Screening of films with (11-20) faces for a given ionisation energy

We looked for an ionisation energy of 5.8 eV, within 0.1 eV, among 13 films with (11-20) faces. One candidate at a time was calculated with HSE06 in VASP 6.6.1. The calculations used structures that had previously been relaxed with PBEsol.

The table below lists the band gap of each candidate, taken from earlier calculations.

```
candidate         crystal structure                    film  band gap (eV)
BN(11-20)                  wurtzite                   6.4 Å           5.03
ZnCdTe2(11-20)                 P3m1                   4.4 Å           3.29
Si3Ge2Sn(11-20)                P3m1         4.0 Å, H-capped           2.76
BaHfN2(11-20)                   R3m                   7.3 Å           1.35
Ge4SnTe4S(11-20)                R3m                   4.2 Å           1.12
MgHgTeSe(11-20)                 R3m                  11.1 Å           1.72
MgGeN2(11-20)                  P3m1                   4.8 Å           1.99
Mg4TeSeS2(11-20)               P3m1                  10.5 Å           3.18
YSc2Cu3O6(11-20)                  –  10 Å, Y at the surface           2.77
In2AsP(11-20)                   R3m                   4.2 Å           2.30
GeS(11-20)                      R3m                  22.6 Å           0.91
In4SbAsP2(11-20)                  –  9 Å, As at the surface           1.53
SiGe(11-20)                    P3m1         5.9 Å, H-capped           2.19
```

For films with (11-20) faces, earlier results indicate that the ionisation energy is mostly higher where the band gap is larger. The choice of candidates follows this trend. The first candidate was In4SbAsP2(11-20), with an ionisation energy of 5.4 eV. With the result below the target, we turned to MgGeN2(11-20), whose band gap of 1.99 eV is larger. It yielded 6.0 eV. The last two results define a straight line that reaches the target at a band gap of about 1.84 eV. The nearest remaining candidate, MgHgTeSe(11-20) with 1.72 eV, gave 5.8 eV. It is therefore the crystal that was looked for. The search required three runs.